Which of 14 films that contain thorium has a surface energy of 1.368 J/m², within 0.050 J/m²? The surface energy is calculated for one candidate at a time, with PET-OMat-S in UPET 0.3.1. Each candidate has a known mean nearest-neighbour distance. These values come from earlier calculations and are listed below.

| candidate | crystal structure | film | mean nearest-neighbour distance (Å) |
|---|---|---|---|
| ThAg2(11-20) | P6/mmm | 9.6 Å | 2.9578 |
| Th2CoN3(100) | Immm | 5.3 Å | 2.0779 |
| ThNi(100) | Pnma | 20.8 Å | 2.7522 |
| ThAu2Si2(100) | I4/mmm | 4.3 Å | 2.6361 |
| ThHg2(11-20) | P6_3/mmc | 4.8 Å | 3.2551 |
| ThRu2Ge2(100) | I4/mmm | 6.4 Å | 2.5810 |
| ThOs2Si2(100) | I4/mmm | 8.4 Å | 2.5175 |
| ThPd2Si2(100) | I4/mmm | 6.3 Å | 2.5623 |
| ThB12(001) | Fm-3m | 11.3 Å | 1.7861 |
| ThN(001) | rock salt | 10.2 Å | 2.4509 |
| Th2Cu(101) | I4/mcm | 11.1 Å | 2.9137 |
| Th3Na(111) | Cu3Au type | 5.7 Å | 3.3913 |
| ThPd(001) | Pnma | 14.5 Å | 2.9215 |
| ThSbTe(100) | P4/nmm | 10.9 Å | 3.1906 |

Earlier results for films that contain thorium show a trend. Those with a larger mean nearest-neighbour distance mostly have a lower surface energy. This guides the choice. Candidate one is ThRu2Ge2(100). Its calculated surface energy is 1.788 J/m². That is too high. So a crystal with a larger mean nearest-neighbour distance comes next: Th2Cu(101), whose mean nearest-neighbour distance is 2.9137 Å. It gives 1.055 J/m². A straight line through the last two results puts the target at a mean nearest-neighbour distance of about 2.7716 Å. Of those left, ThNi(100) comes nearest, at 2.7522 Å. It gives 1.386 J/m². This is within the tolerance. It is the crystal we were looking for.